At which biaxial strain in the (001) plane does the strain normal to the plane of NiPtGe2 (Pmc2_1) reach −2.211 %, within 0.300 %? Calculations with PBE in VASP 6.6.1 are used to find it. The available settings are -2.4, -1.2, +1.2 and +2.4 %, and runs at any other setting are not possible.

At −1.2 %, the result is 1.463 %.

Because a crystal that is stretched in a plane usually gets thinner across it, a value that is too high calls for a move toward +1.2 %. That run gives −1.208 %.

A linear estimate from the last two runs puts the target near +2.1 %. The next run is at +2.4 %, the closest setting available, and gives −2.308 %.

This matches the target within tolerance. Three runs in total.